A target density of states near the Fermi level among crystals of two elements

Among 13 crystals of two elements, we look for one with a density of states near the Fermi level of 0.32 states/eV per atom, to within 0.02 states/eV per atom. Each candidate is calculated in turn with HSE06, using VASP. The geometry of each crystal comes from an earlier relaxation with r2SCAN. We already know the mean atomic mass of all candidates, as follows.

| candidate | structure | mean atomic mass (u) |
|---|---|---|
| TiN | rock salt | 31 |
| AlP | NiAs type | 29 |
| Si2C | I4_1/amd | 23 |
| YBi | CsCl type | 149 |
| TiO | P-62m | 32 |
| NbNi3 | I4/mmm | 67 |
| Cu2Ge | P-62m | 67 |
| Ta2Ag3 | I4/mmm | 137 |
| TaAl | Cmmm | 104 |
| TaPd | P4/mmm | 144 |
| BP | WC type | 21 |
| TiN | WC type | 31 |
| NbS | rock salt | 62 |

Among crystals of two elements, a higher mean atomic mass has mostly gone with a higher density of states near the Fermi level in earlier results. We use this to decide which candidate to try.

The first candidate is NbS, and its density of states near the Fermi level comes out as 0.78 states/eV per atom.

The result exceeds the target. Next comes BP, with a lower mean atomic mass of 21 u, and it gives 0.25 states/eV per atom.

We are below the target, so we move to a higher mean atomic mass and take TiN (rock salt) (31 u). The result is 0.32 states/eV per atom.

This crystal satisfies the requirement, and we can stop after three runs.